Using AM05 in SIESTA, we calculate the density of 9 crystals that contain gold one at a time until one comes to 14.1 g/cm³, within 0.2 g/cm³. For every candidate we already know the mean atomic mass, given in the following table.

```
candidate,structure,mean atomic mass (u)
CuAu2Sn,Heusler,144.05
InCu2Au,P-3m1,109.72
AuPt3,Cu3Au type,195.55
Au2O3,Fdd2,88.39
CdAu,Pmma,154.69
Ag2Au3Sn,C2/m,154.23
NaAuO2,Cmcm,62.99
Cu5AuSn6,P-3m1,102.25
ZnCdAu2,P2/m,142.93
```

To choose the next candidate, we rely on a trend seen in earlier results for crystals that contain gold: a higher mean atomic mass mostly comes with a higher density.

The first candidate is NaAuO2, and its density comes out as 6.7 g/cm³.

That is too low, so next comes a crystal with a higher mean atomic mass: ZnCdAu2, whose mean atomic mass is 142.93 u. It gives 14.2 g/cm³.

With this result inside the tolerance, the search has found its crystal after two runs.